**SnO2 (rutile): maximum zone-centre phonon frequency without LO shift controlled by biaxial strain in the (001) plane**

Question: at which biaxial strain in the (001) plane does the maximum zone-centre phonon frequency without LO shift of SnO2 (rutile) reach 697.72 cm⁻¹, within 1.00 cm⁻¹? Calculations with PBE in VASP 6.6.1 answer it. The accessible settings are limited to 0, +0.5, +1 and +1.5 %.

At 0 % the first run gives 706.63 cm⁻¹.

Since the first run sat at one end of the range and came out too high, only the settings on the opposite side are left. +1 % is next and gives 689.97 cm⁻¹.

Drawing a straight line through the last two results puts the target near +0.53 %. The run at +0.5 %, the nearest setting, gives 698.20 cm⁻¹.

This lies within the tolerance of the target, so no further run is needed. Total: three runs.